Finding the biaxial strain in the (001) plane that gives SrTiO3 (cubic perovskite) a set minimum direct gap

The task: find the biaxial strain in the (001) plane that gives SrTiO3 (cubic perovskite) a minimum direct gap of 2.63 eV, within 0.01 eV. We calculate with r2SCAN in Quantum ESPRESSO. The crystal structures come from an earlier relaxation with PBE. We can run the calculation only at -1, 0, +1 and +2 %.

We begin with 0 %. This gives 2.73 eV. This is above the target. We do not yet know the direction, so a second run at +2 % follows. It yields 2.63 eV. The result is within the tolerance, so no further run is needed.